To find the strain along [001] under uniaxial stress at which the minimum direct gap of ZrHfTi2O8 (C222) is 2.218 eV, within 0.004 eV, I ran a series of calculations with PBEsol in Quantum ESPRESSO. Bear in mind that the calculations can be set up at -1.6, -0.8, 0, +0.8 and +1.6 % and at no other settings.

To begin with I tried -1.6 %, which gave 2.302 eV. With the first run at the very end of the range and its value too high, there was just one direction left to go. 0 % came next and gave 2.265 eV. The last two runs, joined by a straight line, point to about +2.03 %. I ran the nearest setting available, +1.6 %, which came out at 2.221 eV. Since this lies within the tolerance, the search was complete after three runs.